Among 10 crystals of space group R3 we look for a crystal whose minimum direct gap is 2.4 eV to within 0.2 eV. Each candidate is calculated separately with LDA, using VASP. The structures used here come from an earlier relaxation with PBE.

The following table gives the known mean atomic mass of every candidate.

| candidate | mean atomic mass (u) |
|---|---|
| LiTa2AgO6 | 57 |
| AlGa5N6 | 38 |
| Li2TaNbSe6 | 76 |
| LuY3O6 | 54 |
| Li2TaNbS6 | 48 |
| Al3GaSe6 | 62 |
| Zr3Si3N8 | 34 |
| TaNbAg2O6 | 59 |
| Na3TaH6O7 | 22 |
| AlGa5As6 | 69 |

For crystals of space group R3, earlier results suggest that a higher mean atomic mass usually comes with a smaller minimum direct gap, so the choice follows that trend.

For LuY3O6, chosen first, the result is 4.3 eV. The result is above the target. The next candidate should have a higher mean atomic mass, and Li2TaNbSe6 (mean atomic mass 76 u) gives 0.4 eV. The last two points, taken on a straight line, give about 65 u as the mean atomic mass for the target. The nearest remaining crystal is Al3GaSe6, at 62 u, and it yields 0.4 eV. A candidate with a lower mean atomic mass should bring the value up. The next one is LiTa2AgO6, whose mean atomic mass is 57 u, and it gives 2.3 eV. Since this value is within the tolerance of the target, the crystal is the one sought, found after four runs.